## Selecting from crystals that contain silicon by band gap

Calculations with GFN1-xTB in tblite 0.8.0, done for one candidate at a time, are used to find which of 10 crystals that contain silicon has a band gap of 1.867 eV, within 0.090 eV. All calculations use structures relaxed beforehand with r2SCAN. The mean atomic mass, already known, is listed for each candidate below.

\begin{tabular}{lrr}
\hline
candidate & structure & mean atomic mass (u) \\
\hline
SiGe3 & C2/m & 61.5 \\
Si13Ge & Cm & 31.3 \\
Si7GeC8 & P3m1 & 22.8 \\
SiC & P6\_3mc & 20.0 \\
Si2GeC & Cmm2 & 35.2 \\
Si7PbC8 & P3m1 & 31.2 \\
WSi3C4 & P3m1 & 39.5 \\
Si7SnC8 & P3m1 & 25.7 \\
SiC & R3m & 20.0 \\
Y3Si6N11 & P4bm & 29.5 \\
\hline
\end{tabular}

For crystals that contain silicon, earlier results point to a trend: a higher mean atomic mass mostly comes with a smaller band gap. The choice of candidates follows it. A first calculation, for SiC (P6_3mc), yields a band gap of 2.280 eV. With the value above the target, Si7SnC8 is tried next for its higher mean atomic mass of 25.7 u. The result is 1.926 eV. That is close enough to 1.867 eV, so the search stops after two runs.